# Tuning the density of HfO2 (P4_2/nmc) by varying the strain along [100] under uniaxial stress

The aim of this part was to find the strain along [100] under uniaxial stress at which the density of HfO2 (P4_2/nmc) reached 10.527 g/cm³, within 0.005 g/cm³. To answer this, calculations were run with r2SCAN in the unnamed code. For this question, the available settings were -1.6, -0.8, 0, +0.8 and +1.6 %, and each run used one of these values.

I started at +1.6 %, which gave 10.448 g/cm³. At this point the value was too low. From physics, stretching a crystal usually lowers its density. Following this, +0.8 % was run next and gave 10.477 g/cm³.

A linear estimate based on the last two runs gave about −0.58 %. The run at the nearest available setting, −0.8 %, gave 10.528 g/cm³. As this was close enough to 10.527 g/cm³, the search was finished.